**Sb2Te2Se (single layer): finding the biaxial strain in its plane that gives the wanted electron affinity**

We calculate the electron affinity of Sb2Te2Se (single layer) with PBE in GPAW 26.7.0 at several values of the biaxial strain in its plane, and stop when it reaches 4.287 eV within 0.010 eV. At present the workflow accepts just the settings -0.5, 0, +0.5 and +1 %.

The first run, at +0.5 %, gives 4.455 eV.

Since the value is too high and one point gives no direction, we make a second run at -0.5 %. It yields 4.292 eV. This falls within the tolerance, which completes the search in two runs.